The question was at which biaxial strain in the (0001) plane the Fermi velocity of MoN (NiAs type) would reach 6.435 ×10⁵ m/s, within 0.030 ×10⁵ m/s, and we answered it with vdW-DF-cx calculations in SIESTA 5.4.2. We did not relax the structures in these runs. That had been done beforehand with PBE. Only the settings 0, +1.5, +3 and +4.5 % are admissible for the calculations.

To begin with we ran at 0 %, and the result was 6.823 ×10⁵ m/s.

That first run, at the outermost setting, gave a value that was too high. Nothing lay past it, so we went the other way to +1.5 %, and the result was 6.662 ×10⁵ m/s.

Joining the last two results with a straight line pointed to about +3.6 % for the target. The run at +3 %, the nearest available setting, gave 6.421 ×10⁵ m/s.

That landed within the tolerance, which ended the search.